Among 9 crystals of space group P-3m1 that contain sulfur, one with a mean nearest-neighbour distance of 2.31 Å (tolerance 0.01 Å) is sought. The mean nearest-neighbour distance is calculated candidate by candidate using PBE in Quantum ESPRESSO.

For each candidate, the mean atomic mass is known in advance:

<table>
<tr><th>candidate</th><th>mean atomic mass (u)</th></tr>
<tr><td>Ti2InS3</td><td>51</td></tr>
<tr><td>ZnSn2S3</td><td>66</td></tr>
<tr><td>NaCu4S4</td><td>45</td></tr>
<tr><td>CrCuS2</td><td>45</td></tr>
<tr><td>Mg2ZnS3</td><td>35</td></tr>
<tr><td>Hf2InS3</td><td>95</td></tr>
<tr><td>Pb3Se2S</td><td>135</td></tr>
<tr><td>Zr2InS3</td><td>66</td></tr>
<tr><td>MnPtS2</td><td>79</td></tr>
</table>

In earlier results for crystals of space group P-3m1 that contain sulfur, those with a higher mean atomic mass have mostly had a larger mean nearest-neighbour distance. This trend, which holds for crystals of space group P-3m1 that contain sulfur, is used to guide the choice.

Starting with MnPtS2, the result is 2.50 Å. The value is above the target. The next candidate has a lower mean atomic mass: NaCu4S4, at 45 u, which gives 2.31 Å. This crystal is therefore the one that was looked for, and no further candidates need checking.